This search runs through 9 films that contain germanium, one calculation at a time, until one has a work function of 6.494 eV, within 0.040 eV. All calculations use PBEsol in the unnamed code.

The table below gives the mean nearest-neighbour distance for each candidate, taken from earlier calculations.

| candidate | crystal structure | film | mean nearest-neighbour distance (Å) |
|---|---|---|---|
| LaNi2Ge2(100) | I4/mmm | 6.2 Å | 2.4559 |
| YGe3(001) | Cmcm | 3.9 Å | 2.5752 |
| HfFe6Ge6(10-11) | P6/mmm | 7.5 Å | 2.4326 |
| Zr3Ti3SiGe2(10-10) | P-62m | 18.2 Å | 2.6459 |
| TaGe2(0001) | P6_222 | 13.5 Å | 2.6105 |
| TiNbGe4(110) | F222 | 4.3 Å | 2.5915 |
| NiPtGe(100) | Pmmn | 4.2 Å | 2.3585 |
| SiGeO4(100) | C2/m | 4.4 Å | 1.7493 |
| TiSiGe(100) | C2/c | 10.6 Å | 2.5472 |

Earlier results for films that contain germanium show that those with a larger mean nearest-neighbour distance mostly have a smaller work function. This trend guides the choice among the candidates. We start with TiNbGe4(110). Its work function is 4.408 eV. The result is below the target. Turning to a crystal with a smaller mean nearest-neighbour distance, we pick SiGeO4(100) (1.7493 Å) and get 6.479 eV. That result lies within the tolerance, which makes this crystal the one being sought. The search ends after two runs.